The target was an ionisation energy of 6.82 eV, within 0.20 eV. The candidates were 14 films with (11-20) faces. I calculated one at a time, with PBE+D3(BJ) in Quantum ESPRESSO 7.5. Before these runs, the structures were relaxed with a different method, PBE. Earlier calculations give the band gap for each candidate:

| candidate | crystal structure | film | band gap (eV) |
|---|---|---|---|
| ZnSnN2(11-20) | R3m | 6.8 Å | 0.271 |
| Al4AsP3(11-20) | R3m | 3.9 Å | 2.189 |
| Al2O3(11-20) | R-3 | 4.8 Å | 3.404 |
| AlGaPN(11-20) | P3m1 | 7.0 Å | 1.463 |
| Al5As3P2(11-20) | R3m | 8.0 Å | 1.240 |
| Na3BrCl2(11-20) | P-6m2 | 4.0 Å | 4.783 |
| RbClO3(11-20) | R3m | 12.1 Å | 5.224 |
| Cs2O(11-20) | – | 8 Å, Cs at the surface | 0.591 |
| LiCl(11-20) | wurtzite | 9.8 Å | 5.861 |
| CsLaNF(11-20) | R3m | 7.7 Å | 0.726 |
| MgZn4S5(11-20) | – | 8 Å, S at the surface | 2.650 |
| Al3As2P(11-20) | P3m1 | 8.0 Å | 1.222 |
| MgZnO2(11-20) | P3m1 | 9.9 Å | 2.072 |
| GaInAsN(11-20) | – | 8 Å, As at the surface | 0.521 |

The choice follows a trend seen for films with (11-20) faces: where the band gap is larger, the ionisation energy is mostly higher too.

First up was Al3As2P(11-20). The result was 5.47 eV.

The value was too low, so the next candidate needed a larger band gap. MgZn4S5(11-20) has 2.650 eV. Its result was 6.18 eV.

A straight line through the last two results puts the target at a band gap of about 3.937 eV. Of those left, Al2O3(11-20) comes nearest, at 3.404 eV. It gave 6.90 eV.

This one fits, so I stopped here.